The aim is to find the share of Ti replaced by Sn giving Ti3GeO8 (R3m) a density of 2.3 g/cm³, accurate to 0.1 g/cm³. Each run is a PBEsol calculation in GPAW. The runs are restricted to 0, 33.3, 66.7 and 100 %. No other settings can be used.

We start at 0 %, which gives 2.0 g/cm³.

With the first run at the end of the available range and its result too low, the search can only move one way. Next is 33.3 %, which gives 2.3 g/cm³.

That is close enough to the target of 2.3 g/cm³, and the search stops after two runs.